The question is which biaxial strain in the (0001) plane brings the density of Ga3In3WO12 (R3) to 7.014 g/cm³, within 0.010 g/cm³. Each run uses PBE in VASP 6.6.1. Only the settings -2, -1, 0, +1 and +2 % are available for runs.

A first calculation at 0 % yields 6.878 g/cm³. Because stretching a crystal usually lowers its density, a value that is too low points to −1 %. That setting gives 6.950 g/cm³.

A straight line through the last two runs reaches the target at about −1.9 %. The nearest available setting, −2 %, gives 7.016 g/cm³. That is close enough to 7.014 g/cm³, within tolerance, so no further run is made.

Every run described, listed in order:

```
strain (%)  density (g/cm³)
0                     6.878
−1                    6.950
−2                    7.016
```